### Screening crystals that contain titanium for a specified mean nearest-neighbour distance

Which of 16 crystals that contain titanium has a mean nearest-neighbour distance of 2.846 Å, within 0.030 Å? The mean nearest-neighbour distance is calculated with PET-OMat-S in UPET, one candidate at a time. Each candidate is listed with its known mean atomic mass:

| candidate | structure | mean atomic mass (u) |
|---|---|---|
| TiAlWC | P-3m1 | 67.7 |
| TiAl2Ni | Pmn2_1 | 40.1 |
| ZrTi2VO8 | Cmm2 | 30.5 |
| Ti2CoCu | P4/mmm | 54.6 |
| TiSiGe | P2/c | 49.5 |
| ZrTi2PdSi4 | Pm | 50.7 |
| ZrHfTi2Cr8 | P3m1 | 65.1 |
| TiPdGe | P-62m | 75.6 |
| Ba2ZrTiO6 | Amm2 | 51.0 |
| TiMo3 | Fm-3m | 83.9 |
| Hf2TiTaSi4 | Pmmm | 87.3 |
| TiMoCN | P3m1 | 42.5 |
| TiW3N4 | P3m1 | 81.9 |
| TiAu3 | I4/mmm | 159.7 |
| TiNi2Ag | Heusler | 68.3 |
| HfTiO4 | P2_1 | 48.4 |

Earlier results for crystals that contain titanium show that a higher mean atomic mass mostly goes with a larger mean nearest-neighbour distance. This guides the choice of candidates.

TiW3N4 is calculated first and gives 1.968 Å. The value lies below the target, so Hf2TiTaSi4 is chosen for its higher mean atomic mass, 87.3 u. It yields 2.623 Å. The value falls short of the target, so the next candidate has a higher mean atomic mass. TiAu3, at 159.7 u, gives 2.864 Å. The result is within the tolerance. This crystal is the one sought, found after three runs.